The task is to find which of 11 crystals that contain germanium has a band gap of 3.000 eV, within 0.100 eV. The band gap is calculated for one candidate at a time, with GLLB-SC in GPAW. The crystal structures had been relaxed beforehand with a different method, rev-vdW-DF2. For each candidate, the mean atomic mass is known in advance, as the following table shows.

| candidate | structure | mean atomic mass (u) |
|---|---|---|
| GeBiSb3Te7 | P3m1 | 128 |
| GeF2 | P2_12_12_1 | 37 |
| GeSiC2 | Amm2 | 31 |
| GeBiSbTe4 | R3m | 131 |
| Ge4Se3S | R3m | 70 |
| GeBi3SbSe7 | P3m1 | 115 |
| Ge8Te2Se5S | Pm | 79 |
| Ge2NF | Aem2 | 45 |
| Ge3PbSe2S2 | Imm2 | 81 |
| GeBi2Sb2S7 | P-3m1 | 80 |
| Ge4Sn4Te2Se5S | Pm | 90 |

Within crystals that contain germanium, those with a higher mean atomic mass have in earlier results mostly shown a smaller band gap, so the mean atomic mass serves as a guide when choosing among the candidates.

Ge2NF is calculated first, and its band gap is 1.254 eV.

That is too low, so the next candidate should have a lower mean atomic mass: GeSiC2, with 31 u, which gives 3.016 eV.

This crystal satisfies the target of 3.000 eV, which ends the search.